For CrPdO2 (C2/m), the biaxial strain in the (001) plane that gives a mean nearest-neighbour distance of 2.003 Å within 0.001 Å is determined with PBE, using VASP. Runs are possible only at the following settings: -1.5, 0, +1.5 and +3 %.

The first run, at +1.5 %, gives 1.998 Å. The value obtained so far is too low. Since stretching a crystal usually moves its atoms apart, +3 % was run next, and 2.004 Å was obtained. The target of 2.003 Å is thereby met within the tolerance. No further runs are needed. Interpolation between the runs places exactly 2.003 Å at about +2.75 %.